Finding the biaxial strain in the (10-10) plane that gives AlInAsP (R3m) a target strain normal to the plane

The strain normal to the plane of AlInAsP (R3m) depends on the biaxial strain in the (10-10) plane, and the task is to find the setting at which it equals −0.9 % within 0.2 %. All calculations use PET-MAD-S 1.6 in UPET. For this question, the available settings are -2, -1, +1 and +2 %. Runs at any setting in between cannot be made.

As a starting point, a run at +2 % yields −1.5 %. A crystal that is stretched in a plane usually gets thinner across it, as is known from physics. With the current value too low, this fixes the side on which the next setting lies, and +1 % was therefore run. Its result was −0.8 %. The value now agrees with the target of −0.9 % within the tolerance, and the search is complete after two runs.